The target is a formation energy of -0.2148 eV/atom for BiSb3Te4Se2 (Cm), within 0.0090 eV/atom. We calculate with PBE+D3(BJ) in GPAW to locate the share of Te replaced by S that gives it. Runs are available at 0, 25, 50, 75 and 100 % and at no other setting.

At 100 %, the first calculation yields -0.3608 eV/atom. The opening run at the edge of the range returns a value below the target. That leaves settings on one side only, and 50 % comes next, with a result of -0.2388 eV/atom. The last step goes the right way but not far enough, so we continue to 25 %. It gives -0.2163 eV/atom. The setting 25 % gives -0.2163 eV/atom and so meets the target. We stop after three runs.